The aim was a volume per atom of 12.86 Å³ for Ca2Nb2O7 (Fd-3m), with a tolerance of 0.02 Å³, reached by varying the biaxial strain in the (110) plane. All runs were done in Quantum ESPRESSO at the PBEsol level. Runs were available for -1, -0.5, 0, +0.5 and +1 %, and only for these.

A first run was made at 0 %. It gave 12.80 Å³. The value so far was too low. Because stretching a crystal usually gives it more volume, the next run used +1 %, which gave 12.98 Å³.

From the last two runs, a linear estimate placed the target near +0.33 %. Since +0.5 % was the closest available setting, it was used, giving 12.89 Å³. No setting met the tolerance. The target of 12.86 Å³ lay between the results for the neighbouring settings 0 % and +0.5 %, but neither was close enough. The closest was +0.5 %, with 12.89 Å³, and a straight line between the two results reached the target at about +0.33 %.